Searching crystals that contain antimony for a given maximum zone-centre phonon frequency without LO shift

The question is which of 10 crystals that contain antimony has a maximum zone-centre phonon frequency without LO shift of 189 cm⁻¹, within 10 cm⁻¹. I calculated the maximum zone-centre phonon frequency without LO shift one candidate at a time with PET-MAD-S 1.6 in UPET. The mean atomic mass is already known for every candidate, as listed below.

```
candidate            mean atomic mass (u)
Ga3In2BSb6 (P3m1)                   98.35
Ga2In2Sb3As (Pm)                   101.16
AlGa3SbAs3 (Pmm2)                   72.83
AlGa2Sb2P (P3m1)                    73.49
VGe2Sb (R3m)                        79.49
AlGa2Sb2As (C222_1)                 80.81
Ga3SbN2 (Cmc2_1)                    59.82
TaSbO5 (Pmma)                       54.67
CuAuSnSb (P3m1)                    125.25
Al6Sb3As2P (Cm)                     59.00
```

For crystals that contain antimony, earlier results show that those with a higher mean atomic mass mostly have a lower maximum zone-centre phonon frequency without LO shift, so I used that to guide the choice.

I began with Ga3In2BSb6. Its maximum zone-centre phonon frequency without LO shift comes out at 534 cm⁻¹.

This is too high, so a crystal with a higher mean atomic mass is next: CuAuSnSb, with 125.25 u. It gives 195 cm⁻¹.

So this is the crystal I was looking for.